A target ionisation energy sought within films that contain lithium

The question addressed here is which of 16 films that contain lithium reaches an ionisation energy of 3.002 eV, with a tolerance of 0.200 eV. It is answered by calculating the ionisation energy with PBEsol in Quantum ESPRESSO 7.5, candidate by candidate. The band gap of each candidate is known from earlier calculations and is listed below.

| candidate | crystal structure | film | band gap (eV) |
|---|---|---|---|
| Li4HN(001) | I4_1/a | 9.8 Å | 1.0 |
| Na3Li3I2Cl4(110) | P2/m | 6.9 Å | 4.1 |
| LiCuCl2(110) | – | 7 Å, Cu at the surface | 1.5 |
| CaLiP(10-10) | P-62m | 6.0 Å | 0.7 |
| Li2MnO2F(010) | Cc | 13.1 Å | 0.3 |
| CaLi2SiO4(100) | I-42m | 12.6 Å | 3.9 |
| LiGaS2(11-20) | P3m1 | 7.6 Å | 2.0 |
| Li2CN2(100) | I4/mmm | 5.5 Å | 3.4 |
| LiGaO2(100) | Pna2_1 | 10.8 Å | 2.0 |
| CaLi2GeO4(100) | I-42m | 12.8 Å | 3.6 |
| LiScO2(001) | P4_12_12 | 4.9 Å | 3.2 |
| Li2TiO3(010) | C2/c | 4.3 Å | 2.3 |
| LiYS2(11-20) | R-3m | 3.9 Å | 3.0 |
| Li2Ga2SeS3(11-20) | – | 8 Å, Se at the surface | 1.9 |
| CaLiAlF6(11-20) | P312 | 5.0 Å | 6.3 |
| LiInO2(110) | I4_1/amd | 6.1 Å | 1.8 |

Among films that contain lithium, earlier results indicate that a larger band gap mostly goes with a higher ionisation energy. The choice of candidates follows this trend.

The first candidate is CaLiAlF6(11-20), whose ionisation energy comes out as 8.370 eV. That is too high, so the next candidate has a smaller band gap: CaLiP(10-10), at 0.7 eV. It gives 3.084 eV. The deviation from the target is within the tolerance, which identifies this crystal as the one sought.